**On the pressure required for a chosen density in B2SbP (P-4m2)**

For B2SbP (P-4m2), the density is to be brought to 5.04 g/cm³, within 0.02 g/cm³, by varying the pressure. Calculations with PET-OMat-S in UPET 0.3.1 supply the values. Runs can be performed at 0, 2, 4, 6 and 8 GPa and at no other settings.

Run one is made at 0 GPa and gives 4.89 g/cm³.

So far the result is too low. It is known that pressure raises the density. The search therefore moves to 4 GPa, which gives 5.05 g/cm³. The target was 5.04 g/cm³. This result is within the tolerance, so no further run is needed.